### Setting the biaxial strain in the (001) plane to obtain a target density for Cd5Se2S3 (Cm)

The task is to find the biaxial strain in the (001) plane at which Cd5Se2S3 (Cm) has a density of 4.88 g/cm³, to within 0.01 g/cm³, using calculations with PBE in the unnamed code. Only -3, -1.5, 0, +1.5 and +3 % are available as settings for the runs, and any answer must be chosen from among them.

At 0 %, where we start, the calculation gives 4.94 g/cm³.

Since the value is too high and stretching a crystal usually lowers its density, there is no need to test settings on the other side. The next run, at +1.5 %, produces 4.88 g/cm³.

This is close enough to 4.88 g/cm³, so the answer is +1.5 %, where we obtain 4.88 g/cm³. The search took two runs.